The aim of this part was to find the pressure at which the mean nearest-neighbour distance of FePt3 (P4/mmm) reached 2.725 Å, within 0.001 Å. To answer this, calculations were run with SevenNet-0 in SevenNet 0.13.0. Runs were possible only at the settings 0, 1.5, 3, 4.5 and 6 GPa, so the calculations were limited to these values.

At 0 GPa, the first calculation gave 2.745 Å. At this point the value was too high. From physics, pressure usually brings the atoms closer together. Following this, 1.5 GPa was run next and gave 2.740 Å. The last two runs, joined by a straight line, pointed to about 6.0 GPa. Since the nearest available setting was 6 GPa, the run was made there. It gave 2.725 Å. The result was within the tolerance, and the search ended here after three runs.